The biaxial strain in the (010) plane at which the mean nearest-neighbour distance of InAgSeS (I2_12_12_1) reaches 2.523 Å within 0.001 Å is sought. It is determined by PET-MAD-S 1.6+D3(BJ) calculations with UPET. The settings available for runs are limited to -1, 0, +1 and +2 %.

At 0 %, a value of 2.516 Å is obtained.
It is known that stretching a crystal usually moves its atoms apart. With the current value too low, +1 % was therefore chosen next, and 2.520 Å was obtained.
A linear estimate from the last two runs puts the target near +1.8 %. At +2 %, the closest setting available, 2.523 Å is obtained.
With this, 2.523 Å is matched within the tolerance after three runs, and the search is closed.